Among 10 crystals of space group Im-3, find one with a formation energy of −0.56 eV/atom (tolerance 0.10 eV/atom). Calculations: MACE-MPA-0 in MACE, one candidate per run.

The mean nearest-neighbour distance of every candidate is already known from previous calculations:

```
candidate    mean nearest-neighbour distance (Å)
LaOs4Sb12                                 2.6968
Hf4Cu3SnO12                               2.0649
EuOs4Sb12                                 2.6964
Hf4Cd3SnO12                               2.1601
Zr4Zn3SnO12                               2.1167
CaOs4Sb12                                 2.6924
PrOs4P12                                  2.3733
Al12W                                     2.7219
CaCu3Sn4O12                               2.0519
MnAl12                                    2.6446
```

Going by past results for crystals of space group Im-3, those with a larger mean nearest-neighbour distance mostly show a higher formation energy, and the candidate is chosen accordingly.

Zr4Zn3SnO12 goes first and gives a formation energy of −2.58 eV/atom.

Fell short. Next, MnAl12, whose mean nearest-neighbour distance is larger at 2.6446 Å, gives −0.10 eV/atom.

Since the value is too high, the next candidate is PrOs4P12, whose mean nearest-neighbour distance is smaller (2.3733 Å). Result: −0.61 eV/atom.

This crystal fits, so the search stops.